The aim is to find, among 12 crystals of three elements, a crystal whose density is 6.24 g/cm³ to within 0.10 g/cm³. Candidates are calculated one after another using r2SCAN in VASP 6.6.1. Known values of mean atomic mass for the candidates are listed in the following table.

```
candidate                  mean atomic mass (u)
GeSn3Pb4 (P2)                             157.2
AlIn3N4 (P6_3mc)                           53.4
ZrAl4C4 (P-3m1)                            27.5
MgZnO2 (R3m)                               30.4
Ag2Pd3Sn (C2/m)                           109.0
Mg3CuO4 (Pm-3m)                            25.1
CaMnO3 (cubic perovskite)                  28.6
BiSbSe3 (R3m)                             113.5
Sr3SnTe4 (Pm-3m)                          111.5
B3AsP2 (P3m1)                              28.2
SrMnSn (P4/nmm)                            87.1
YAgTe2 (P-42_1m)                          113.0
```

Earlier results for crystals of three elements show that those with a higher mean atomic mass mostly also have a higher density. This relation guides the choice of the next candidate.

The first candidate is BiSbSe3, with a density of 6.94 g/cm³.

The value lies above the target. Moving to a lower mean atomic mass, the next choice is Ag2Pd3Sn (mean atomic mass: 109.0 u), with the result 10.96 g/cm³.

For Ag2Pd3Sn, the result departs from the target despite the trend, which indicates that factors other than mean atomic mass play a part. The search goes on. Being too high, the last result points to a lower mean atomic mass. Mg3CuO4, with 25.1 u, is calculated next and gives 4.52 g/cm³.

From the last two results, a straight line indicates a mean atomic mass of roughly 47.5 u. AlIn3N4, whose mean atomic mass of 53.4 u is nearest among those left, gives 6.28 g/cm³.

Since the value is sufficiently close to the target of 6.24 g/cm³, this is the crystal that was being looked for. The search required four runs.